Using VASP with PBE, we change the share of Rb replaced by Na for RbMgF3 (cubic perovskite) until its density lies within 0.1 g/cm³ of 3.4 g/cm³. Only 0, 25, 50, 75 and 100 % are available as settings for the runs.

A first calculation at 0 % yields 4.0 g/cm³. Since the first run, at an extreme setting, came out too high, the search can only move in one direction. 25 % is next and yields 3.7 g/cm³.

A straight line through the last two results points to roughly 50 %. We take 50 %, the nearest setting available, and get 3.4 g/cm³. The result is close enough to 3.4 g/cm³, and the search ends here.